For SrHfAl2O6 (R32), we look for the pressure that brings the minimum direct gap to 5.72 eV, within 0.01 eV. The runs are done with HSE06@PBE in GPAW. All calculations start from structures that had been relaxed with PBEsol. Runs can only be done at 0, 1.5, 3 and 4.5 GPa. Nothing in between is available.

The search begins at 0 GPa, with a result of 5.63 eV. Run 1 was at an end of the available range. The value was too low. The search continues on the one remaining side. Setting 1.5 GPa gives 5.66 eV.

From a linear estimate through the last two points, the target lies near 4.5 GPa. The closest available setting, 4.5 GPa, yields 5.72 eV. This meets the tolerance, which ends the search after three runs.